Among 13 crystals of space group Pm-3m, the one sought has a bulk modulus of 91.7 GPa, allowing 9.0 GPa. Its bulk modulus is obtained candidate by candidate with AM05 in VASP.

Each candidate's mean nearest-neighbour distance, taken from earlier calculations, is shown in the following table.

| candidate | mean nearest-neighbour distance (Å) |
|---|---|
| CaB6 | 1.863 |
| LaB6 | 1.846 |
| S | 2.536 |
| Se | 2.787 |
| YB6 | 1.817 |
| Ti4C3N | 2.133 |
| Bi | 3.228 |
| Sn | 3.035 |
| BaB6 | 1.934 |
| As | 2.689 |
| TaMo3C4 | 2.175 |
| La3SnO | 2.703 |
| Sb | 3.062 |

Within crystals of space group Pm-3m, earlier results link a larger mean nearest-neighbour distance to a lower bulk modulus in most cases, which guides the choice of candidates.

The first candidate is Sb, with a bulk modulus of 63.5 GPa.

The value is below the target. A candidate with a smaller mean nearest-neighbour distance, Se at 2.787 Å, gives 78.8 GPa.

A straight line through the last two results puts the target at a mean nearest-neighbour distance of about 2.555 Å. Of the remaining candidates, S comes nearest (2.536 Å) and gives 93.3 GPa.

That value meets the target of 91.7 GPa, so this crystal is the one looked for.